Tuning the minimum direct gap of SiO2 (P3_121) by strain along [0001] under uniaxial stress

We searched for the strain along [0001] under uniaxial stress that brought the minimum direct gap of SiO2 (P3_121) to 7.94 eV, to within 0.01 eV, using HSE06@PBE calculations in GPAW. Before these calculations, the crystal structures had been relaxed with PBEsol. Only a fixed set of settings was available for the simulations: 0, +1.2, +2.4 and +3.6 %.

The initial run was made at 0 % and gave 7.97 eV.

Since the first run, at one end of the settings, had landed too high, the remaining candidates all lay on one side of it. The calculation at +2.4 % followed and returned 7.90 eV.

Drawing a straight line through the two latest results suggested about +1.0 %. The nearest setting, +1.2 %, gave 7.94 eV.

This matched 7.94 eV closely enough, and the search was complete.

All of these runs are collected in the following table, in the order they were carried out.

```
strain (%)  minimum direct gap (eV)
0                              7.97
2.4                            7.90
1.2                            7.94
```